At what biaxial strain in the (001) plane does the density of Al5Ag3 (P4/mmm) reach 5.656 g/cm³, within 0.010 g/cm³? Calculations with PBEsol in GPAW 26.7.0 answer this. Only 0, +1, +2 and +3 % are open to calculation.

A first calculation at 0 % gives 5.787 g/cm³.

Current value: too high. Because stretching a crystal usually lowers its density, we move to +1 %. Result: 5.718 g/cm³.

The linear estimate from the last two runs is about +1.9 %. We take +2 %, the nearest available, and obtain 5.654 g/cm³.

The target is 5.656 g/cm³, and this result lies within the tolerance. We stop here.